### Mg3InAg4 (R-3m): the biaxial strain in the (0001) plane required for a specified volume per atom

We searched for the biaxial strain in the (0001) plane that brought the volume per atom of Mg3InAg4 (R-3m) to 17.970 Å³, within 0.020 Å³, using PBEsol calculations performed with VASP 6.6.1. The grid of settings comprised -0.5, 0, +0.5 and +1 % only.

A first calculation was made at -0.5 % and gave 17.845 Å³.

The result was too low. It is known that stretching a crystal usually gives it more volume. The search therefore moved to 0 %, and this run gave 17.980 Å³.

This agreed with the target of 17.970 Å³ within the tolerance, and no more runs were needed after two runs.